Our question is at what uniaxial strain along x the volume per atom of MgB2 (P6/mmm) reaches 9.20 Å³, allowing a tolerance of 0.02 Å³. To answer it, we run calculations with PBEsol in the unnamed plane-wave code. Only -3, -2.5, -2, -1.5, -1, -0.5, 0, +0.5, +1, +1.5, +2, +2.5 and +3 % are available as settings for the runs, and any answer must be chosen from among them.

At 0 %, the starting point of the search, the result is 9.48 Å³.

Since the result so far is too high and since stretching a crystal usually gives it more volume, the sensible next step is -1 %. Running it gives 9.38 Å³.

From a linear estimate based on the latest two runs, the target should be reached at about -2.80 %. We choose -3 % as the nearest setting and obtain 9.19 Å³.

This is close enough to 9.20 Å³ to count as a match, so no further runs are needed. In total we made three runs.